This problem asks for the biaxial strain in the (0001) plane that brings the electronic permittivity of ZrPCl (P3m1) to 9.75, within 0.04. Each run is a PBE+D3(BJ) calculation in VASP. A run may be performed at each of the settings -1.6, -0.8, 0, +0.8 and +1.6 %, but at no other setting.

A first run is made at 0 %. It gives 9.93. This exceeds the target. To learn which way to go, a second run is made at +0.8 %, which gives 9.75. This lies within the tolerance of the target value, and no further runs are needed.